Which strain along [001] under uniaxial stress gives LaGa2Pd (Cmmm) the wanted volume per atom

The question is at which strain along [001] under uniaxial stress the volume per atom of LaGa2Pd (Cmmm) reaches 21.47 Å³, within 0.01 Å³. I answered it with PBE calculations in Quantum ESPRESSO. The set of possible settings is fixed: -3, -2, -1 and 0 %.

The first run, at 0 %, gives 21.70 Å³. So far the value is too high. The next setting follows from the fact that stretching a crystal usually gives it more volume, which points to -2 %. Its result is 21.52 Å³. Drawing a straight line through the last two results gives roughly -2.6 %. The next run is at -3 %, the nearest available setting, and gives 21.47 Å³. That result is within the tolerance of the target, which ends the search.